## Si3Ge4Sn (I-42m): adjusting share of Si replaced by Pb to reach a required lattice parameter c

At which share of Si replaced by Pb does the lattice parameter c of Si3Ge4Sn (I-42m) reach 11.3453 Å, within 0.0600 Å? This is answered by calculations with PBEsol in the unnamed code. Runs can be carried out at 0, 33.3, 66.7 and 100 %, and at no other setting.

At 100 %, the starting point, the result is 12.5500 Å. An extreme setting was used first, and the value it produced is above the target. Because no setting lies further out, the search proceeds inward to 66.7 %, which gives 12.0770 Å. A straight line through the last two runs reaches the target at about 15 %. The nearest available setting is 0 %, which gives 11.3290 Å. The result lies within the tolerance of the target value, and the search stops after three runs.